The task is to find the biaxial strain in the (0001) plane at which CoCuPt (P3m1) has an in-plane stress of 3.04 GPa, within 0.70 GPa. For this, calculations are made with PBEsol in GPAW. Calculations can be run only at the following settings: -1.6, -0.8, +0.8 and +1.6 %.

The search is started at -1.6 %, where -7.91 GPa is obtained. The result obtained so far is too low. This can be corrected by using the fact that more stretching needs more tensile stress. On that basis -0.8 % is chosen, giving -3.70 GPa. By a linear estimate through the last two points, about +0.48 % would be needed. The run is therefore made at +0.8 %, the nearest available setting, and gives 3.31 GPa. The target is therefore met within the tolerance, and the search ends here after three runs.